**Finding the pressure that gives ZrHfGe2O8 (I-4) a chosen volume per atom**

Calculations with PBE in CP2K determine the pressure that brings the volume per atom of ZrHfGe2O8 (I-4) to 10.53 Å³ within 0.02 Å³. Calculations can be run at 0, 2.5, 5 and 10 GPa and at no other settings.

Run 1 at 0 GPa: 10.64 Å³.

The value so far is too high. Since pressure lowers the volume per atom, the next setting is 2.5 GPa, which gives 10.52 Å³.

The search is complete after two runs, as this result lies within tolerance.